Calculations with r2SCAN in the unnamed plane-wave code, made one candidate at a time, are used to find which of 9 point defects in crystals that contain magnesium reaches a maximum gap near the Fermi level of 1.660 eV, within 0.100 eV. The table that follows sets out the distance to the site's neighbours for each candidate, taken from earlier calculations.

| candidate | crystal structure | defect | mean distance to neighbours (Å) |
|---|---|---|---|
| MgZn6Te2Se5 | R3m | Sb-doped, cell of 42 atoms | 2.993 |
| Na2MgC2O6 | R-3 | P-doped, cell of 44 atoms | 1.758 |
| Mg2PN3 | Cmc2_1 | Sn-doped, cell of 72 atoms | 1.999 |
| Mg5ZnO6 | Amm2 | 10% Li | 2.081 |
| MgGeO3 | R-3 | S-doped, cell of 40 atoms | 2.252 |
| MgAl2O4 | Cmcm | Ga-doped, cell of 70 atoms | 1.979 |
| MgRhF6 | R-3 | Bi-doped, cell of 32 atoms | 2.121 |
| MgSiP2 | I-42d | S-doped, cell of 40 atoms | 2.322 |
| MgZn5O6 | Cm | In-doped, cell of 36 atoms | 2.086 |

Looking at earlier results for point defects in crystals that contain magnesium, a larger distance to the site's neighbours generally comes with a smaller maximum gap near the Fermi level. This trend, limited to point defects in crystals that contain magnesium, shapes the search.

The search opens with P-doped Na2MgC2O6, and the result is 2.050 eV. The last result is too high. Going to a larger distance to the site's neighbours means Sn-doped Mg2PN3, with 1.999 Å, and its result is 3.945 eV. The result for Sn-doped Mg2PN3 is further from the target than before, against the rule of thumb, which means the distance to the site's neighbours does not tell the whole story. The search goes on regardless. To bring the value down, the next choice has a larger distance to the site's neighbours: S-doped MgSiP2, at 2.322 Å, giving 1.616 eV. With that result, the search has found its crystal, after three runs.